Screening crystals of space group R3 for a target Debye temperature

Target Debye temperature 586.3 K, tolerance 10.0 K, among 12 crystals of space group R3. Calculations one candidate at a time, r2SCAN in the unnamed code. Each candidate's mean atomic mass is already available:

```
candidate,mean atomic mass (u)
Si13Sn,34.6
GaIn2BiO6,60.4
Y3AlO6,39.0
MgHfAl2O6,35.3
MgZnSi2O6,24.2
LuScAlBiO6,55.2
Y3Au3Se4S2,103.1
MgZnSn2O6,42.3
Lu2MgHfO6,64.9
Gd3GaO6,63.7
MgZnGe2O6,33.1
LuSc2AlO6,38.8
```

Earlier results for crystals of space group R3 show that a higher mean atomic mass mostly goes with a lower Debye temperature. This guides the choice of the next candidate. Starting with Y3Au3Se4S2, the Debye temperature comes out as 167.1 K. A lower mean atomic mass should raise the result. Candidate MgZnSn2O6 (42.3 u) gives 494.9 K. Linear estimate from the last two results: mean atomic mass about 25.3 u. Closest remaining candidate MgZnSi2O6 (24.2 u) gives 789.8 K. Straight-line estimate: mean atomic mass 36.7 u. Next: MgHfAl2O6, at 35.3 u. Result 661.8 K. The last two results, joined by a straight line, place the target near a mean atomic mass of 41.8 u. Of the remaining candidates, Y3AlO6 (39.0 u) is closest. Result 539.3 K. Being below the target, this result points to a crystal with a lower mean atomic mass. LuSc2AlO6, whose mean atomic mass is 38.8 u, gives 588.8 K. That matches the target within tolerance. The search ends with this crystal.